## Pressure and the minimum direct gap of BeSe (NiAs type)

Target: a minimum direct gap of 3.64 eV within 0.01 eV for BeSe (NiAs type). Variable: pressure. Calculations: evGW0@r2SCAN, VASP. Before these calculations, the structures had been relaxed with HSE06. The admissible settings are 0, 2, 4, 6 and 8 GPa, and no others.

At 0 GPa, the first run gives 3.52 eV. Since the first run already sat at an end of the range and came out too low, every remaining candidate lies on one side of it. Next: 2 GPa. Result: 3.55 eV.

Estimate (straight line, last two runs): 8.0 GPa. Available setting closest to it: 8 GPa, with 3.64 eV. 3.64 eV at 8 GPa is within the tolerance. Search finished after three runs.